The question is at which biaxial strain in the (110) plane the minimum direct gap of GaInN2 (P-4m2) equals 1.351 eV, to within 0.004 eV. It is answered by HSE06@PBE calculations carried out in GPAW. Structural relaxation was performed separately, with PBEsol. Runs are available only at the following settings: -2, -1, 0, +1 and +2 %.

At 0 %, the calculated value is 1.335 eV. Since the value falls short of the target and a single point gives no slope, a run at -2 % follows. Result: 1.350 eV. This meets the target within the tolerance, which concludes the search.